We look for the share of Al replaced by Ga at which the lattice parameter a of MgAl2O4 (spinel) reaches 8.2113 Å, within 0.0100 Å, using r2SCAN in VASP 6.6.1. Runs can only be done at 0, 25, 50, 75 and 100 %.

At 100 %, the first result is 8.3508 Å. Since the opening run used a limiting setting and its value was too high, only one side is left to try. Running 75 % next gives 8.2853 Å. Next, a linear estimate: about 47 %. The nearest available setting is 50 %, and it gives 8.2181 Å. That is close enough to the target of 8.2113 Å, and the search stops here.

Each of the runs just described is listed below, in the order in which it was made.

| share replaced (%) | a (Å) |
|---|---|
| 100 | 8.3508 |
| 75 | 8.2853 |
| 50 | 8.2181 |